Which share of Cu replaced by Zn yields the wanted lattice parameter c for SrCu5 (P6/mmm)

Runs with PBEsol in the unnamed code search for the share of Cu replaced by Zn that brings the lattice parameter c of SrCu5 (P6/mmm) to 3.953 Å, within 0.010 Å. Runs are possible only at 0, 40, 60, 80 and 100 %.

Run one: 80 %, giving 4.150 Å. That is too high. One run cannot show which way to go, so a second one follows at 100 %. It gives 4.180 Å. That moved away from the target. On the other side, at 60 %, the value is 4.036 Å. The last two results, joined by a straight line, point to about 37 %. At 40 %, the closest setting, the value is 3.999 Å. Drawing a straight line through the last two results puts the target at about 15 %. The run at 0 %, the nearest setting, gives 3.952 Å. That meets the target: 0 %, with 3.952 Å, after five runs.